### Screening crystals with the rock-salt structure that contain sulfur by their longitudinal speed of sound

The goal is a longitudinal speed of sound of 5.436 km/s, within 0.100 km/s, found among 12 crystals with the rock-salt structure that contain sulfur. The longitudinal speed of sound of each candidate is calculated in turn with PET-OMAD-S in UPET. For guidance, here is the known mean atomic mass of each candidate.

```
candidate  mean atomic mass (u)
SrS                          60
ZrS                          62
CdS                          72
LaS                          85
LuS                         104
ZnS                          49
ScS                          39
MgS                          28
PbS                         120
CaS                          36
NiS                          45
YS                           60
```

Earlier results for crystals with the rock-salt structure that contain sulfur show that those with a higher mean atomic mass mostly have a lower longitudinal speed of sound. We use this to choose the next candidate.

The first candidate is LaS. Its longitudinal speed of sound comes out at 4.946 km/s. That is below the target. A crystal with a lower mean atomic mass should help, so CdS (72 u) is next, giving 4.532 km/s. Against the rule of thumb, CdS ends up further from the target. The mean atomic mass is not the only thing that matters here. Since the result is too low, we turn to ZnS, which has a lower mean atomic mass (49 u). It gives 5.469 km/s. Found it after three runs. The search ends.